Which of 12 crystals of four elements has a formation energy of -1.290 eV/atom, within 0.080 eV/atom, is examined here with PBEsol in VASP, the formation energy being calculated for one candidate at a time. For all candidates the mean atomic mass is available beforehand, as given below.

```
candidate            mean atomic mass (u)
ZrCu2SiO6 (R3)                      34.24
Mg5TeSeS3 (Cm)                      42.43
HfSiGe2O8 (Pmmm)                    39.99
MgAl4PbO8 (F-43m)                   33.39
GaIn2BAs4 (Pm)                      76.23
GaIn3Cu4O8 (C2/m)                   49.77
Al4SbAs2P (P3m1)                    51.31
SrPdPtAs2 (P4/nmm)                 107.79
Ti2Al5Ni2Rh5 (P4mm)                 61.61
Na3LuY2S6 (C2/m)                    51.18
CdSn2Pb3Te6 (Cmmm)                 144.75
Mg4Ni3AgSb4 (P-43m)                 72.35
```

Earlier results for crystals of four elements show that those with a higher mean atomic mass mostly have a higher formation energy. This trend was used to guide the choice of candidates. For HfSiGe2O8, the first crystal calculated, the formation energy comes out as -2.352 eV/atom. This result is too low, so a crystal with a higher mean atomic mass is taken next: GaIn2BAs4, with a mean atomic mass of 76.23 u. It gives -0.004 eV/atom. From a straight line through the last two points, the target is expected near a mean atomic mass of 56.38 u. Among those remaining, Al4SbAs2P (51.31 u) is nearest, and its calculation gives -0.340 eV/atom. This result is too high, so a crystal with a lower mean atomic mass is taken next: Mg5TeSeS3, with a mean atomic mass of 42.43 u. It gives -1.259 eV/atom. The target of -1.290 eV/atom is reached within the tolerance, and the search was completed after four runs with this crystal.